The question here is at which biaxial strain in the (11-20) plane the volume per atom of Si3Ge7 (R3m) reaches 22.495 Å³, within 0.020 Å³. We answer it with SevenNet-l3i5 calculations in SevenNet. The available settings are -0.5, 0, +0.5 and +1 %, and no others can be run.

At 0 %, the first calculation gives 22.619 Å³. Given that stretching a crystal usually gives it more volume, and with the last value too high, the search moves on to -0.5 %. That run gives 22.483 Å³. This is close enough to the target of 22.495 Å³, which ends the search after two runs. Interpolating between the runs, we would expect exactly 22.495 Å³ at about -0.456 %.